### Worked example: the strain along [110] under uniaxial stress at which Ca3SbN (Pm-3m) reaches a given mean nearest-neighbour distance

At what strain along [110] under uniaxial stress does the mean nearest-neighbour distance of Ca3SbN (Pm-3m) reach 2.6066 Å, to within 0.0010 Å? We answer this with calculations using PW91 in Quantum ESPRESSO. Only the settings -2, -1, 0, +1 and +2 % can be computed. Intermediate values are not available.

We begin at 0 % and obtain 2.6307 Å. Our value is too high at this stage. Since stretching a crystal usually moves its atoms apart, the next setting to try is -2 %, and it gives 2.6067 Å. This is within the tolerance, so the search stops here.